The target is a maximum zone-centre phonon frequency without LO shift of 303.39 cm⁻¹ ± 1.00 cm⁻¹ for CaMg3Se4 (Cm). The pressure is varied and each setting is evaluated with r2SCAN in the unnamed plane-wave code. Calculations are available only at the following settings: 0, 1, 2 and 3 GPa.

An initial run at 2 GPa gives 324.69 cm⁻¹. The result is above the target. A single run does not indicate the direction, so 0 GPa is tested next, giving 303.23 cm⁻¹. The target of 303.39 cm⁻¹ is thus reached within tolerance after two runs.